We look for the biaxial strain in the (001) plane that brings the band gap of Ba2ZrTiO6 (Fm-3m) to 4.20 eV, to within 0.01 eV, calculating with B3LYP in Quantum ESPRESSO 7.5. We took the crystal structures as relaxed beforehand with PBEsol. The settings available for the runs were 0, +0.5, +1 and +1.5 %, and no others.

Starting with 0 %, we get 4.24 eV. With the first run at an extreme setting and its value too high, every remaining setting lies on one side of it. Of these, we take +1 % next, and it gives 4.15 eV. From the last two runs, a linear estimate gives about +0.44 %. We take the nearest available setting, +0.5 %, and obtain 4.19 eV. Since the result now agrees with the target within the tolerance, no further runs are needed.